### Screening crystals of two elements for a target mean nearest-neighbour distance

We are given 9 crystals of two elements and wish to find one whose mean nearest-neighbour distance lies within 0.02 Å of 2.70 Å. The mean nearest-neighbour distance is computed for a single candidate at a time, with MS1 in VASP.

We start from the following table, which gives the known mean atomic mass of each candidate.

```
candidate    structure  mean atomic mass (u)
IrMo              Pmma                   144
PtRh2             Immm                   134
CoNi            P4/mmm                    59
AlN           wurtzite                    20
InAs       zinc blende                    95
TaB          rock salt                    96
TaAl              Cmmm                   104
TaGe         rock salt                   127
InP        zinc blende                    73
```

Previous results for crystals of two elements suggest that a higher mean atomic mass generally accompanies a larger mean nearest-neighbour distance. The choice of candidate is guided by this.

The search opens with CoNi, which gives 2.42 Å. Too low, so a higher mean atomic mass is wanted. We take TaB (96 u), which yields 2.28 Å. This result for TaB runs against the rule of thumb, showing that other things besides the mean atomic mass matter. The search continues. Since the value is too low, we choose IrMo, with a higher mean atomic mass of 144 u, and obtain 2.70 Å. This crystal is therefore the one we wanted, found after three runs.